Which of 14 crystals that contain zirconium has a density of 6.8 g/cm³, within 0.2 g/cm³? The density is calculated with SevenNet-0 in SevenNet, one candidate at a time.

For guidance, here is the known mean atomic mass of each candidate:

\begin{tabular}{lrr}
\hline
candidate & structure & mean atomic mass (u) \\
\hline
ZrHfSe4 & P4/mmm & 97.6 \\
Zr2HfNi3Sn3 & Imm2 & 99.2 \\
ZrGeO3 & cubic perovskite & 42.4 \\
ZrV2N3 & I4/mmm & 39.2 \\
ZrTiO4 & Pmc2\_1 & 33.8 \\
Zr6CuAu2 & C2/m & 111.6 \\
Zr2CO & P4/mmm & 52.6 \\
Zr3Mn8Al & P3m1 & 61.7 \\
CaZr4O8 & R-3m & 41.0 \\
ZrSnO3 & cubic perovskite & 51.6 \\
BaSrZr2O6 & Cmmm & 50.3 \\
ZrVCN & P3m1 & 42.0 \\
ZrHfGe2O6 & R3m & 51.1 \\
Zr6SnPbO8F12 & F-43m & 43.9 \\
\hline
\end{tabular}

Earlier results for crystals that contain zirconium show that a higher mean atomic mass mostly goes with a higher density. This guides the choice among these candidates. First comes Zr6CuAu2. The calculated density is 8.9 g/cm³. Above target. We move to a lower mean atomic mass and calculate Zr3Mn8Al, at 61.7 u. This gives 7.4 g/cm³. By a linear estimate, the target corresponds to a mean atomic mass of about 41.7 u. Among those left, ZrVCN (42.0 u) is closest. The calculation gives 6.3 g/cm³. A straight line through the two latest results hits the target at a mean atomic mass of roughly 51.0 u. The best match left is ZrHfGe2O6 with 51.1 u. Its value is 5.8 g/cm³. ZrHfGe2O6 does not follow the rule of thumb. Its result lies further from the target. The mean atomic mass is clearly not the only factor, and the search goes on. Since the result is too low, the next choice is Zr2CO, with a higher mean atomic mass of 52.6 u. The calculation gives 6.9 g/cm³. Its result meets the target of 6.8 g/cm³. This crystal is the answer.